The task is to find the biaxial strain in the (001) plane at which Ni2Cu3 (C2/m) has a volume per atom of 10.60 Å³, to within 0.02 Å³. The calculations use PBEsol in VASP. Keep in mind that runs are possible only at -4.5, -3, -1.5 and 0 %.

Our first calculation is at 0 %. It gives 10.89 Å³.

At this point the value is too high. Recall that stretching a crystal usually gives it more volume. Following this, we move to −1.5 %, which gives 10.74 Å³.

The linear estimate from the two latest results is about −2.9 %. The closest setting to that is −3 %, which gives 10.60 Å³.

This matches the target of 10.60 Å³ within the tolerance, so the search stops after three runs.